Sought: a crystal among 12 crystals of two elements with a minimum direct gap of 7.0 eV, to within 0.2 eV. Calculations use HSE06@PBE in GPAW 26.7.0, one candidate after another. Before these calculations, all structures had been relaxed with PBE+D3(BJ).

Each candidate comes with a known mean atomic mass:

<table>
<tr><th>candidate</th><th>structure</th><th>mean atomic mass (u)</th></tr>
<tr><td>BiCl3</td><td>P-31m</td><td>78.83</td></tr>
<tr><td>NbF5</td><td>I4/m</td><td>31.32</td></tr>
<tr><td>WSe2</td><td>P6_3/mmc</td><td>113.93</td></tr>
<tr><td>Y2Se3</td><td>R-3m</td><td>82.95</td></tr>
<tr><td>Nb2O5</td><td>C2/c</td><td>37.97</td></tr>
<tr><td>AuBr</td><td>I4_1/amd</td><td>138.44</td></tr>
<tr><td>MgCl2</td><td>R-3m</td><td>31.74</td></tr>
<tr><td>GaTe</td><td>P6_3mc</td><td>98.66</td></tr>
<tr><td>InTe</td><td>C2/m</td><td>121.21</td></tr>
<tr><td>In2Se3</td><td>Pnma</td><td>93.31</td></tr>
<tr><td>Bi2S3</td><td>Pnma</td><td>102.83</td></tr>
<tr><td>WO2</td><td>P6_3/mmc</td><td>71.95</td></tr>
</table>

Among crystals of two elements, a higher mean atomic mass mostly goes with a smaller minimum direct gap, according to earlier results. The choice of candidate follows this.

1. The first candidate is In2Se3, and its minimum direct gap comes out as 1.6 eV.
2. That is too low, so a crystal with a lower mean atomic mass comes next: NbF5, with 31.32 u. It gives 7.0 eV.

Its result matches the target of 7.0 eV within the tolerance, and the search stops after two runs.